At which biaxial strain in the (001) plane does the band gap of Ga2BAs2P (Imm2) come to 0.523 eV, within 0.006 eV? This is determined by calculations with r2SCAN+D3(BJ) in GPAW. Calculations are restricted to the settings 0, +1, +2 and +3 %.

Starting at 0 %, the result is 0.602 eV. Setting +2 % was chosen next. The first run, at the end of the available range, had given a value above the target, which leaves only settings on one side. The run with +2 % gives 0.540 eV.

The last two runs, joined by a straight line, point to roughly +2.5 %. Run at +3 %: 0.509 eV. Neither +2 % nor +3 % gives a result within tolerance, although the target of 0.523 eV lies between them and no setting exists in between. The better of the two is +3 %, at 0.509 eV. A linear estimate places the target at approximately +2.5 %.